The question here is which of 8 crystals that contain tungsten has a Young's modulus of 85.85 GPa, to within 0.90 GPa. We calculate the Young's modulus for one candidate at a time with PET-OMat-S+D3(BJ) in UPET. The table below lists the formation energy for each candidate, taken from earlier calculations.

| candidate | structure | formation energy (eV/atom) |
|---|---|---|
| WMoSe3S | P2_1/m | -0.705 |
| W4Te3Se5 | Pm | -0.360 |
| Cu2WSe2S2 | P2 | -0.341 |
| WMoTe2S2 | Cm | -0.544 |
| WMo3Se2S6 | P-6m2 | -0.891 |
| W3MoTeSe4S3 | Pm | -0.666 |
| W2TeSe3 | Pmc2_1 | -0.423 |
| WMoTeSe3 | Pmn2_1 | -0.502 |

In earlier work on crystals that contain tungsten, the Young's modulus has generally been lower where the formation energy is higher, so we pick candidates with that in mind.

1. For WMoTe2S2, the first candidate, the calculated Young's modulus is 69.67 GPa.
2. This is below the target, so we move to a crystal with a lower formation energy, namely WMoSe3S (-0.705 eV/atom), which gives 85.47 GPa.

That matches the target of 85.85 GPa, and the search stops after two runs.